# A target density among crystals that contain sodium

The runs below search 12 crystals that contain sodium for one with a density of 3.78 g/cm³, within 0.40 g/cm³. Candidates are taken in turn, and each is calculated with PBE in the unnamed plane-wave code.

For every candidate, the mean atomic mass is known in advance and is listed in the following table.

```
candidate         structure  mean atomic mass (u)
NaCa                   R-3m                    32
NaTa3O2              P6/mmm                   100
Na3Cl2                 P4/m                    28
Na7H                  I-43m                    20
Na2H                 P4/mmm                    16
Na3Zn2N              P6/mmm                    36
NaLa                WC type                    81
NaHgF3     cubic perovskite                    56
NaAu7                 Fm-3m                   175
Na3B2                 P-3m1                    18
NaCu                WC type                    43
Na5ZrO2               P-3m1                    30
```

The choice of candidates followed a trend seen in earlier results for crystals that contain sodium, where a higher mean atomic mass mostly comes with a higher density.

The search starts with Na3Zn2N, whose density comes out at 2.99 g/cm³.

Since the value lies below the target, the search moves to a higher mean atomic mass and takes NaCu (43 u), which yields 4.06 g/cm³.

With this the search ended, since this crystal meets the target of 3.78 g/cm³, after two runs in total.